## Candidate search for a given band gap among crystals of space group Cm that contain nitrogen

Among 12 crystals of space group Cm that contain nitrogen, one with a band gap of 2.63 eV ± 0.10 eV is sought. Each candidate is calculated in turn, using PBE in VASP 6.6.1. The crystal structures were relaxed beforehand with PBEsol.

Candidates and their known mean atomic mass:

| candidate | mean atomic mass (u) |
|---|---|
| HfTi2Nb3C5N | 52.3 |
| Sc2AlIn2N5 | 41.7 |
| YScAl4N6 | 27.2 |
| ScAl4GaN6 | 25.6 |
| Y4Sc2GaInN8 | 46.4 |
| Sc2InBN4 | 33.9 |
| YSc5InN7 | 37.6 |
| AlGaIn3N5 | 51.1 |
| In4As2PN | 81.8 |
| Ga3AlN4 | 36.5 |
| Sc2GaIn2N5 | 45.9 |
| YSc2AlN4 | 32.7 |

For crystals of space group Cm that contain nitrogen, earlier results indicate that band gaps mostly fall as mean atomic masses rise. Candidates are chosen accordingly.

Starting with Y4Sc2GaInN8, the calculation gives 0.79 eV. The value is too low. ScAl4GaN6, with a lower mean atomic mass of 25.6 u, comes next and gives 3.61 eV. By a linear estimate from the last two results, the target lies at about 32.8 u in mean atomic mass. Next is YSc2AlN4 (32.7 u): 0.37 eV. A straight line through the last two results puts the target at a mean atomic mass of about 27.7 u. Nearest among those left: YScAl4N6 (27.2 u), giving 2.63 eV. This crystal satisfies the search for 2.63 eV. Total: four runs.